At which pressure would the volume per atom of Ti2HgN2 (P4mm) come to 14.7 Å³, within 0.1 Å³? This was determined by PBEsol calculations in VASP. Runs were possible only at the following settings: 0, 5, 10 and 15 GPa.

The search began at 0 GPa, which gave 16.0 Å³. Because pressure lowers the volume per atom, a result that was too high indicated which side to search next. The workflow ran 5 GPa and obtained 15.2 Å³. Following a straight line through the last two points, the target was expected at about 8.1 GPa. The next run, at 10 GPa, gave 14.6 Å³. The tolerance was met at this point, and the search ended.

The table below lists every run described above, in the order in which it was carried out.

| pressure (GPa) | volume per atom (Å³) |
|---|---|
| 0 | 16.0 |
| 5 | 15.2 |
| 10 | 14.6 |